Using GPAW with HSE06@PBE, I determine at which biaxial strain in the (001) plane the band gap of HfO2 (rutile) is 5.54 eV, to within 0.01 eV. The crystal structures were relaxed beforehand with PBE. My calculations are restricted to the settings 0, +1.2, +2.4 and +3.6 %, so I cannot evaluate any value in between.

At +1.2 %, the first calculation yields 5.66 eV.

With the value above the target and only one run done, I probe at +2.4 %. The result is 5.59 eV.

The linear estimate from the last two runs is about +3.3 %. The closest setting is +3.6 %. It gives 5.55 eV.

With this the target is met, and I close the search after three runs.